We look for the pressure that brings the mean nearest-neighbour distance of FeSe (Cmme) to 2.298 Å. A deviation of 0.001 Å is allowed. The method is LDA, in CP2K. Runs are possible only at 0, 1, 2 and 4 GPa.

The first run is at 0 GPa. It gives 2.306 Å. At this point the value is too high. The next setting follows from a known fact: pressure usually brings the atoms closer together. So we take 2 GPa. This gives 2.298 Å. The value lies within the tolerance, so we stop.